Sought: the pressure that gives ZnCu2GeSe4 (I-42m) a density of 5.90 g/cm³ ± 0.02 g/cm³. Method: PBEsol. Program: GPAW. Calculations are available only at 0, 2, 4 and 6 GPa.

At 0 GPa, the calculation yields 5.61 g/cm³.

The result is too low. The next setting, 4 GPa, was taken on the side indicated by the fact that pressure raises the density. It gave 5.90 g/cm³.

The deviation from the target 5.90 g/cm³ is within the tolerance, so the search stops here.